We searched for the pressure that brought the volume per atom of TaGaNi3Cu3 (Pmmm) to 11.41 Å³, within 0.03 Å³, using PBEsol calculations in VASP. Runs could be carried out only at 0, 4, 8 and 12 GPa.

We started at 0 GPa, which gave 12.05 Å³.

The result was too high, and it is known that pressure lowers the volume per atom. The search therefore moved to 4 GPa, which gave 11.81 Å³.

A linear estimate from the last two runs put the target at about 10.7 GPa, so we ran at 12 GPa, the closest setting available. It gave 11.40 Å³.

This met the requirement, and no further runs were made.